Runs at different values of the biaxial strain in the (001) plane were performed with PBE in ABINIT in order to bring the band gap of SiO2 (I-42d) to 6.031 eV, within 0.020 eV. All calculations were performed on structures previously relaxed with r2SCAN. Runs can be carried out at -3, -1.5, 0, +1.5 and +3 % and at no other settings.

At 0 %, a value of 5.891 eV is obtained.
A second run is required because the first value lies below the target and a single point does not indicate the direction. At -3 %, 6.038 eV is obtained.
The target value, 6.031 eV, is thus reached within the tolerance, and the search was stopped.